# How the pressure sets the band gap of Li2P3 (C2/m)

For Li2P3 (C2/m), we look for the pressure that brings the band gap to 0.63 eV, allowing a tolerance of 0.01 eV. Each run is a PBE+D3(BJ) calculation in VASP 6.6.1. Keep in mind that runs are possible at 0, 1.5, 3, 4.5 and 6 GPa and at no other settings.

At 0 GPa, the first calculation yields 0.84 eV. Too high at the first, end-of-range setting. That leaves settings on one side only. The next, 3 GPa, gives 0.77 eV. We moved in the right direction but did not go far enough. The next run is at 6 GPa, further on, and gives 0.63 eV. Since this falls within the tolerance, the search ends after three runs.